# Matching a set volume per atom for YNbCoAu (Amm2) by varying the pressure

Runs with r2SCAN in VASP 6.6.1 are used to determine the pressure at which YNbCoAu (Amm2) has a volume per atom of 17.879 Å³, within 0.080 Å³. Runs can be carried out at 0, 3, 6 and 12 GPa, and nowhere in between.

The initial calculation, at 0 GPa, returns 18.781 Å³. At this stage the result is too high. It is known that pressure lowers the volume per atom, so the search moved to 3 GPa, which gave 18.314 Å³. The last two runs, joined by a straight line, reach the target at approximately 5.8 GPa. The next run is therefore at 6 GPa, which gives 17.913 Å³. This lies within the tolerance, so the search ends here.